Target: a band gap of 2.3 eV, within 0.1 eV. Candidates: 14 crystals of space group R3m. Method: PBEsol+D3 in GPAW, one candidate per run. The crystal structures were relaxed with r2SCAN beforehand.

The mean atomic mass is known for every candidate. It is listed below.

| candidate | mean atomic mass (u) |
|---|---|
| ZnHgTeSe | 118 |
| MgZnSe2 | 62 |
| B2SbP | 44 |
| SiSn2Pb | 118 |
| GaInSb2 | 107 |
| InAlSb2 | 96 |
| ZnInBiTe | 129 |
| MgZnS2 | 38 |
| MgZnTe2 | 86 |
| ZnBeS2 | 35 |
| AlCdAsSe | 73 |
| ZnInAsTe | 96 |
| In2SbP | 96 |
| Ga2SbP | 73 |

For crystals of space group R3m, mean atomic mass and band gap mostly move in opposite directions in earlier results. A higher mean atomic mass therefore suggests a smaller band gap.

1. The first candidate is Ga2SbP. Its band gap comes out at 0.0 eV.
2. Since the value is too low, we try ZnBeS2. Its mean atomic mass of 35 u is lower. The result is 2.7 eV.
3. This is too high, so a crystal with a higher mean atomic mass is next: B2SbP, with 44 u. It gives 0.4 eV.
4. The last two results suggest, by a linear estimate, a mean atomic mass of about 37 u. MgZnS2 is closest among those left, at 38 u. It yields 2.3 eV.

This is the crystal sought. In total, four runs were made.